**The density of crystals of two elements: a targeted search**

We look for a crystal among 9 crystals of two elements whose density is 2.642 g/cm³, to within 0.300 g/cm³. Each candidate is calculated separately with PBEsol, using VASP.

Before the search, the mean atomic mass of each candidate is available. The values are these:

| candidate | structure | mean atomic mass (u) |
|---|---|---|
| BaSe2 | C2/c | 98.42 |
| In2Si | antifluorite | 85.91 |
| GdNi2 | cubic Laves | 91.55 |
| V2S5 | I4/mmm | 37.45 |
| SnSe2 | I-42d | 92.22 |
| Li2Pd | P6/mmm | 40.10 |
| ScSn2 | cubic Laves | 94.13 |
| Si7C3 | I-4m2 | 23.26 |
| CrPd3 | Cu3Au type | 92.81 |

The choice is guided by earlier results for crystals of two elements. In those, crystals with a higher mean atomic mass mostly show a higher density.

The first calculation, for In2Si, gives 5.806 g/cm³. The value exceeds the target. A candidate with a lower mean atomic mass is Li2Pd (40.10 u), and its result is 4.926 g/cm³. Since we are above the target, we move to a lower mean atomic mass. Si7C3, at 23.26 u, gives 2.664 g/cm³. The search is complete: this is the crystal we were after, found after three runs.